Exercise: at which share of B replaced by Al does the mean nearest-neighbour distance of BN (single layer) reach 1.6315 Å, within 0.0200 Å? Calculations with PBE in GPAW answer this. We may compute the crystal at 0, 25, 50, 75 and 100 % and at no other setting.

The first run, at 25 %, gives 1.5016 Å.

This is too low, and one run cannot show which way to go, so a second run is made at 75 %. It gives 1.6265 Å. The result meets the target 1.6315 Å within the tolerance, so no further run is needed.